Among 13 crystals that contain silver, a crystal with an effective electron mass of 0.47 mₑ, within 0.02 mₑ, is sought. Each candidate is calculated in turn with r2SCAN using the unnamed code. Previously calculated values of minimum direct gap are as follows.

| candidate | structure | minimum direct gap (eV) |
|---|---|---|
| In2Ag2TeSe3 | C2 | 0.42 |
| MgAg2GeSe2S2 | Fmm2 | 0.83 |
| InAgS2 | I-42d | 0.82 |
| AgPN2 | I-42d | 3.10 |
| AgBiF4 | Cmmm | 1.95 |
| Ag3Br2Cl | P-3m1 | 1.59 |
| ZnCuAgSiTe4 | I-4 | 0.45 |
| CdAg2SiSe4 | I-42m | 0.86 |
| ScAgO2 | R-3m | 3.26 |
| Zn2AlAgTe4 | I-42m | 1.58 |
| ZnAg2SiSe4 | I-4 | 1.40 |
| CuAg2PS4 | I-4 | 1.61 |
| LaGa2Ag3O6 | C2/m | 1.40 |

Earlier results for crystals that contain silver show that a larger minimum direct gap mostly comes with a larger effective electron mass. This trend guides the choice of candidates. The search starts with CuAg2PS4, which gives 0.23 mₑ. The value lies below the target, so AgPN2, whose minimum direct gap is larger at 3.10 eV, is calculated next. It gives 0.47 mₑ. The search ends here, since this crystal meets the target within the tolerance.